Which of 11 crystals of space group Imm2 that contain phosphorus reaches a longitudinal speed of sound of 5.3 km/s, within 0.1 km/s? We answer this with PET-OMAD-S in UPET 0.3.1, calculating one candidate at a time.

Earlier calculations give the volume per atom of each candidate, listed below.

| candidate | volume per atom (Å³) |
|---|---|
| TiWAsP | 15.179 |
| Ga2InP3 | 21.755 |
| AlIn6BP6N2 | 20.145 |
| Al2GaP2N | 16.712 |
| In2AsP | 21.481 |
| Al3AsP2 | 21.222 |
| In3AsP2 | 26.304 |
| Ga2InAs2P | 23.514 |
| Ga5Bi3P2 | 26.284 |
| Al2BAsP2 | 17.932 |
| In3As2P | 27.257 |

In earlier results, crystals of space group Imm2 that contain phosphorus whose volume per atom is larger mostly show a longitudinal speed of sound that is lower. The choice of candidates relies on this. For In3AsP2, the first candidate, the calculation yields 4.4 km/s. That is too low, so the next candidate has a smaller volume per atom: Ga2InAs2P, at 23.514 Å³. It gives 4.6 km/s. Since the value is too low, we move to a smaller volume per atom and calculate In2AsP (21.481 Å³), which yields 4.1 km/s. With In2AsP, the value moves away from the target, which shows that the volume per atom is not the only factor at work. Since the value is too low, we move to a smaller volume per atom and calculate Al2BAsP2 (17.932 Å³), which yields 7.3 km/s. From a straight line through the last two points, the target lies at a volume per atom near 20.150 Å³. The nearest remaining crystal, AlIn6BP6N2 at 20.145 Å³, returns 5.3 km/s. This crystal meets the target, and the search ends.